Target: a volume per atom of 17.44 Å³ for YVCoAu (Amm2), within 0.08 Å³, reached by adjusting the pressure. Each run is a PBEsol calculation in SIESTA. Calculations are possible at 0, 2.5, 5 and 10 GPa and at no other setting.

First, 2.5 GPa is tried, giving 17.78 Å³. So far the result is too high. It is known that pressure lowers the volume per atom. The next setting was therefore 5 GPa, which gave 17.39 Å³. This result lies within the tolerance, so no further runs are needed. Total: two runs. For exactly 17.44 Å³, interpolation gives about 4.68 GPa.